**Locating a crystal of a given Fermi velocity among crystals that contain iron**

We ask which of 13 crystals that contain iron has a Fermi velocity of 2.66 ×10⁵ m/s, within 0.08 ×10⁵ m/s, and calculate the Fermi velocity one candidate at a time with BLYP in SIESTA 5.4.2. The crystal structures stem from an earlier PBEsol relaxation. For every candidate, we know the mean atomic mass in advance, as the table shows.

```json
[
  {"candidate": "FeNi", "structure": "R-3m", "mean atomic mass (u)": 57.27},
  {"candidate": "Fe3Pt", "structure": "Cu3Au type", "mean atomic mass (u)": 90.65},
  {"candidate": "FeCoNiPd", "structure": "Pmmm", "mean atomic mass (u)": 69.97},
  {"candidate": "Fe2PdPt", "structure": "Pmmm", "mean atomic mass (u)": 103.30},
  {"candidate": "AlFe2Co", "structure": "P4/mmm", "mean atomic mass (u)": 49.40},
  {"candidate": "Fe2CoNi", "structure": "P4/mmm", "mean atomic mass (u)": 57.33},
  {"candidate": "FeCoPt2", "structure": "Pmmm", "mean atomic mass (u)": 126.23},
  {"candidate": "V2MnFe", "structure": "P4/mmm", "mean atomic mass (u)": 53.17},
  {"candidate": "FeO", "structure": "rock salt", "mean atomic mass (u)": 35.92},
  {"candidate": "FePd", "structure": "P4/mmm", "mean atomic mass (u)": 81.13},
  {"candidate": "Fe3Si", "structure": "Fm-3m", "mean atomic mass (u)": 48.91},
  {"candidate": "Fe2NiPt", "structure": "Pmmm", "mean atomic mass (u)": 91.37},
  {"candidate": "FeNiPd", "structure": "Imm2", "mean atomic mass (u)": 73.65}
]
```

The search draws on earlier results for crystals that contain iron, in which the Fermi velocity is mostly higher where the mean atomic mass is higher.

1. The first candidate is Fe2NiPt, and its Fermi velocity comes out as 4.31 ×10⁵ m/s.
2. Since the value lies above the target, we choose a lower mean atomic mass and calculate Fe3Si (48.91 u), which gives 2.70 ×10⁵ m/s.

It is the crystal the search is after, so no further candidate is checked.